We searched for the pressure that brought the lattice parameter a of Hf5Al2C3 (R-3m) to 3.2566 Å, to within 0.0040 Å, using PBE calculations in CP2K 2026.2. Only a fixed set of settings was available for the simulations: 0, 4, 8 and 12 GPa.

Starting at 0 GPa, the calculation returned 3.2799 Å.
With the current value too high, the search drew on a basic fact: pressure usually shortens the lattice parameters. Following it, the next run was made at 4 GPa and gave 3.2540 Å.
The value was within the tolerance of the target, which ended the search after two runs.